Selection of a crystal from crystals that contain tantalum by its longitudinal speed of sound

This search covers 12 crystals that contain tantalum. It looks for a longitudinal speed of sound of 4.7 km/s, within 0.1 km/s. Each run is an r2SCAN calculation in the unnamed plane-wave code for a single candidate. Known values of the mean nearest-neighbour distance from earlier calculations are listed for all candidates.

\begin{tabular}{lr}
\hline
candidate & mean nearest-neighbour distance (Å) \\
\hline
HfTa3C4 (P4/mmm) & 2.2361 \\
TaSN (P4/nmm) & 2.2793 \\
Cs2TaNbO6 (P4/mmm) & 2.2257 \\
ZrTaAl2 (P4/mmm) & 2.8846 \\
TaW3 (P4\_2/mmc) & 2.6233 \\
HfTaNb2C4 (I-4m2) & 2.2445 \\
TaNb2W (Heusler) & 2.8246 \\
TaIr5 (C2/m) & 2.7285 \\
TaWGe (P3m1) & 2.6460 \\
ZrTaC2 (R-3m) & 2.2672 \\
Zr3Ta5N8 (Amm2) & 2.2169 \\
TiTaN2 (P-6m2) & 2.1598 \\
\hline
\end{tabular}

Among crystals that contain tantalum, a larger mean nearest-neighbour distance mostly goes with a lower longitudinal speed of sound. Earlier results show this. The search uses it as a guide.

The first candidate is TiTaN2. Its longitudinal speed of sound comes out as 7.3 km/s.

Since the value is too high, TaNb2W follows. Its mean nearest-neighbour distance of 2.8246 Å is larger. The calculation gives 4.7 km/s.

This is the crystal looked for. The search concludes.